We look among 8 crystals of space group C2/m that contain oxygen for one whose band gap is 1.57 eV, to within 0.04 eV. Each candidate is calculated separately with PBEsol+D3(BJ) in GPAW 26.7.0. Before these calculations, the structures had been relaxed with r2SCAN.

The mean atomic mass of every candidate is already known:

\begin{tabular}{lr}
\hline
candidate & mean atomic mass (u) \\
\hline
In2O3 & 55.53 \\
ZnSn2O3 & 58.47 \\
ZnPb2O3 & 87.96 \\
AlInO3 & 37.96 \\
Al2O3 & 20.39 \\
Ga2In2GeO8 & 43.82 \\
Ga2O3 & 37.49 \\
ZnGe2O3 & 43.11 \\
\hline
\end{tabular}

Earlier results on crystals of space group C2/m that contain oxygen link the two properties. Where the mean atomic mass is higher, the band gap is mostly smaller, and this guides which candidate to try.

1. The first crystal calculated is AlInO3. Result: 2.34 eV.
2. Too high. So next a crystal with a higher mean atomic mass: Ga2In2GeO8, whose mean atomic mass is 43.82 u. It gives 1.55 eV.

This is the crystal that was sought, with a value matching 1.57 eV.